### Target minimum direct gap among crystals of space group I-4m2

Which of 12 crystals of space group I-4m2 has a minimum direct gap of 3.304 eV, within 0.100 eV? The minimum direct gap is calculated with PBE in GPAW 26.7.0, one candidate at a time. The calculations used structures previously relaxed with PBEsol.

The mean atomic mass of each candidate is already known and is listed below.

| candidate | mean atomic mass (u) |
|---|---|
| Al2GaN3 | 28 |
| LuTaSi2O8 | 45 |
| HfTiO4 | 48 |
| Al2BP3 | 26 |
| Si2Ge3Sn | 65 |
| LaTaSi2O8 | 42 |
| HfSi2SnO8 | 40 |
| CsScF4 | 42 |
| AlIn2P3 | 58 |
| AlIn2AsP2 | 66 |
| YTaO4 | 56 |
| Sc2GeTe4 | 96 |

Earlier results for crystals of space group I-4m2 show that a higher mean atomic mass mostly comes with a smaller minimum direct gap. This trend guides the choice of candidates.

For HfTiO4, the first candidate, the minimum direct gap comes out as 2.564 eV.

The result is too low. The next candidate, HfSi2SnO8, has a lower mean atomic mass (40 u) and gives 2.984 eV.

A straight line through the last two results puts the target at a mean atomic mass of about 34 u. Of the remaining candidates, Al2GaN3 comes nearest (28 u) and gives 3.277 eV.

This matches the target within the tolerance, so this crystal is the one sought.